## Searching among crystals of two elements for a target volume per atom

Using r2SCAN+D4 in VASP, we calculate the volume per atom of 14 crystals of two elements one at a time until one comes to 32.4 Å³, within 1.0 Å³. We already have the mean atomic mass for all candidates. These values are listed here.

```
candidate    structure  mean atomic mass (u)
SnS2         CdI2 type                    61
SiO2            rutile                    20
SrO        zinc blende                    52
HgTe              Cmcm                   164
KF           rock salt                    29
NdN          rock salt                    79
Al2O3            P-6m2                    20
InPd         rock salt                   111
CdS        zinc blende                    72
BAs          CsCl type                    43
BN            P6_3/mmc                    12
SnTe         rock salt                   123
CaI            WC type                    83
KBr          rock salt                    60
```

Earlier results for crystals of two elements show that those with a higher mean atomic mass mostly have a larger volume per atom. This guides the choice of the next candidate. For the first candidate, SiO2, the calculation gives 7.7 Å³. The value is below the target, so we turn to a crystal with a higher mean atomic mass. For SnTe, at 123 u, the result is 32.0 Å³. This result is within the tolerance of the target value, so the search stops, having needed two runs.